Finding the biaxial strain in the (001) plane that gives TaNb5N6 (Cm) a chosen volume per atom

The aim here is a volume per atom of 10.9 Å³ for TaNb5N6 (Cm), to within 0.1 Å³, by adjusting the biaxial strain in the (001) plane. Each trial is a calculation with PET-OMAD-S in UPET. The calculations can only be carried out at a fixed set of settings, namely -1.5, 0, +1.5 and +3 %.

At 0 %, the starting point, the result is 10.4 Å³.

The value so far is too low. Since stretching a crystal usually gives it more volume, the next setting to try is +1.5 %, on the side this points to. It gives 10.7 Å³.

A linear estimate from the last two runs puts the target near +2.5 %. The nearest setting we can use is +3 %, and it yields 10.9 Å³.

That result lies within the tolerance, and the search ends here, after three runs.